Among 12 crystals of space group Pmm2 that contain antimony, we search for one whose minimum optical phonon frequency is 88.48 cm⁻¹ within 2.00 cm⁻¹. The candidates are calculated one by one with PET-OMat-S, using UPET.

From earlier calculations, the bulk modulus of each candidate is already known. The values are listed below.

```
candidate    bulk modulus (GPa)
GaInSbAs                     45
Ga4SbAs2N                    63
Ga3InSbAs3                   51
TiGa2InSb4                   41
Ta3V3Sb2                    161
Al4SbAsP2                    68
Al4SbAs3                     62
Ga5BSb5As                    52
Al6Sb5P                      52
Ga2InBSb4                    50
TiGa3In2Sb6                  41
Ni3Cu3Sb2                   132
```

For crystals of space group Pmm2 that contain antimony, earlier calculations show that the minimum optical phonon frequency is mostly higher where the bulk modulus is higher. We made use of this trend when choosing candidates. The first candidate is Ga3InSbAs3, and its minimum optical phonon frequency comes out as 44.74 cm⁻¹. Since the value is too low, the next choice is Ni3Cu3Sb2, with a higher bulk modulus of 132 GPa. Its result is 89.48 cm⁻¹. That matches the target of 88.48 cm⁻¹, and the search stops after two runs.